The task is to find the strain along [11-20] under uniaxial stress that gives La (hcp) a Fermi velocity of 4.040 ×10⁵ m/s, to within 0.008 ×10⁵ m/s. The Fermi velocity is calculated with LDA in CP2K. Calculations can be run only at the settings -2.4, -1.2, 0, +1.2 and +2.4 %.

Starting at 0 %, we obtain 3.992 ×10⁵ m/s.

This is too low. One run does not show which way to go, so a second run follows at -1.2 %. It gives 4.018 ×10⁵ m/s.

A straight line through the last two runs reaches the target at about -2.2 %. The nearest available setting is -2.4 %, and it gives 4.044 ×10⁵ m/s.

The result falls within the tolerance around the target. The search is complete after three runs.